Among 8 crystals of two elements, we seek one with a minimum direct gap of 0.7 eV ± 0.1 eV, computing candidates in turn with r2SCAN using VASP. Structures were relaxed beforehand with PBEsol. Known values of mean atomic mass for all candidates are given below.

| candidate | structure | mean atomic mass (u) |
|---|---|---|
| AgCl | wurtzite | 71.7 |
| Si3N4 | I-43d | 20.0 |
| TiO2 | P6_222 | 26.6 |
| GeSe | R3m | 75.8 |
| Si3Ge5 | P-43m | 55.9 |
| PdAs2 | C2/c | 85.4 |
| Si2Ge3 | R3m | 54.8 |
| RuS2 | Pa-3 | 55.1 |

The choice is guided by earlier results for crystals of two elements: those with a higher mean atomic mass mostly have a smaller minimum direct gap. The first candidate, RuS2, gives 1.0 eV. The value is too high. Si3Ge5, with a higher mean atomic mass (55.9 u), gives 0.7 eV. This crystal is the one sought, and the search ends.